Progress on adjusting biaxial strain in the (0001) plane to bring the in-plane stress of GeSb2Te4 (R-3m) to a target value

For GeSb2Te4 (R-3m), the task is to tune the biaxial strain in the (0001) plane until the in-plane stress is -0.573 GPa, within 0.060 GPa. Each setting is calculated with PBEsol in VASP 6.6.1. Only the settings -1, -0.5, +0.5 and +1 % are available for runs.

Our first calculation was done at +1 %. It gives 0.601 GPa. Our current value was too high. Physics helps here: more stretching needs more tensile stress. That fixes the side of the next setting, +0.5 %, and the run there gave 0.321 GPa. A linear estimate from the two most recent runs gives about -1.10 %. The nearest available setting is -1 %, which yields -0.589 GPa. The value is within the tolerance, and we stopped the search at this point, after three runs in total.

The following table gives every run from this report, listed in the order in which it was done.

| strain (%) | in-plane stress (GPa) |
|---|---|
| 1 | 0.601 |
| 0.5 | 0.321 |
| -1 | -0.589 |